Strain along [001] under uniaxial stress as a control parameter for the volume per atom of HfTi3Si4 (Pm)

The question is at which strain along [001] under uniaxial stress the volume per atom of HfTi3Si4 (Pm) reaches 14.947 Å³, within 0.020 Å³. We answer it with PBEsol calculations in VASP. In this protocol, the allowed settings are fixed to -2.4, -1.2, 0, +1.2 and +2.4 %. Intermediate settings cannot be run.

The first run, at +2.4 %, gives 15.260 Å³. Known from physics: stretching a crystal usually gives it more volume. With the current value too high, the search moves to 0 % and obtains 15.097 Å³. From a linear estimate through the two most recent runs, the target should lie at about -2.2 %. The next run is at -2.4 %, the nearest available setting, and gives 14.936 Å³. With this, the target of 14.947 Å³ is met within the tolerance, and the search stops.